Selecting a candidate by band gap from crystals of space group Cm

To find which of 14 crystals of space group Cm reaches a band gap of 1.665 eV (within 0.200 eV), candidates were run one by one with mBJ in VASP. Before these calculations, all structures were relaxed using PBE. Already available for all candidates is the mean atomic mass, shown below.

| candidate | mean atomic mass (u) |
|---|---|
| Al2GaIn3N6 | 46.02 |
| ZrHfPb2O6 | 78.01 |
| In4SbAsP2 | 89.74 |
| AlGa3O6 | 33.21 |
| Al3GaO6 | 24.67 |
| Ga4SbAsP2 | 67.19 |
| In4AsP3 | 78.39 |
| MgGeO3 | 28.99 |
| ScBiO3 | 60.39 |
| GaIn5Sb2As3P | 95.26 |
| Al3Ga2InP6 | 43.42 |
| Ti2SnPb3O9 | 65.34 |
| Al4SbAsP2 | 45.82 |
| Mg2SiGeO6 | 24.53 |

Among crystals of space group Cm, a higher mean atomic mass has mostly gone with a smaller band gap in earlier results, and the search uses this as a guide.

Starting with Al3Ga2InP6 gives a band gap of 2.324 eV. Next, Al2GaIn3N6, picked for its higher mean atomic mass of 46.02 u because the last value was too high. It returns 1.781 eV. That matches the target of 1.665 eV, and the search ends after two runs.